The aim was an in-plane stress of -3.33 GPa for CoSe (NiAs type), within 0.30 GPa, by adjusting the biaxial strain in the (001) plane. All runs were PBE calculations in VASP. The set-up only allows runs at -2, -1, +1 and +2 %, so I can't check any intermediate values.

A first calculation at +2 % came out at 3.19 GPa. Because more stretching needs more tensile stress, a value that is too high tells you which side of the range to search. I therefore went to +1 % and got 1.61 GPa. A linear estimate from the last two points puts the target at roughly -2.1 %, so the next run was at -2 %, the closest available setting, giving -3.20 GPa. That falls within the tolerance, so no further runs were needed.